Thickness of a film with (100) faces as a handle on the ionisation energy of GeO2 (rutile)

Using LDA in VASP 6.6.1, we vary the thickness of a film with (100) faces for GeO2 (rutile) until its ionisation energy comes to 8.780 eV, within 0.010 eV. Structure relaxation had been done separately, with PBEsol. We can run the calculations at 4.4, 6.6, 8.9 and 11.1 Å, and at no other settings.

We start at 4.4 Å and obtain 8.893 eV. An extreme setting was used first, and the result was too high. The remaining candidates all lie on one side of it. Next is 8.9 Å, with a result of 8.751 eV. With the target between the results at 4.4 Å and 8.9 Å, we choose 6.6 Å next and obtain 8.778 eV. This meets the target of 8.780 eV within the tolerance, so no further runs are needed. In total the search took three runs.